## Candidates for a target band gap among crystals of four elements

Which of 12 crystals of four elements has a band gap of 2.217 eV within 0.200 eV? Candidates are calculated one at a time with HSE06 in VASP 6.6.1. Structural relaxation was done separately, with PBEsol, prior to these calculations.

The candidates and their known mean atomic mass values are as follows.

```
candidate	structure	mean atomic mass (u)
ScZnAlO4	R3m	28.8
CdCu2GeSe4	I-42m	78.5
Sc2GaInO6	R-3	37.0
ScInSi2O7	C2/m	29.8
Ba2TaRuO6	P4/mmm	65.3
CsRbHfI6	F-43m	128.7
Ca2TiSiO6	P4/mmm	25.2
In3AuP2Te2	P-4m2	107.3
La2ZnNiO6	R-3	49.8
ZrHfSiSe6	P3m1	85.7
ZrTiPb2S6	Amm2	74.6
Ba3ZrHf2O9	P4/mmm	66.9
```

Among crystals of four elements, mean atomic mass and band gap mostly move in opposite directions in earlier results: a higher mean atomic mass goes with a smaller band gap. The search uses this.

The search starts with ZrHfSiSe6, which gives 0.000 eV.

The last value is too low. Moving to a lower mean atomic mass, the next candidate is La2ZnNiO6, with 49.8 u. It gives 2.263 eV.

This crystal meets the target of 2.217 eV within tolerance. The search ends after two runs.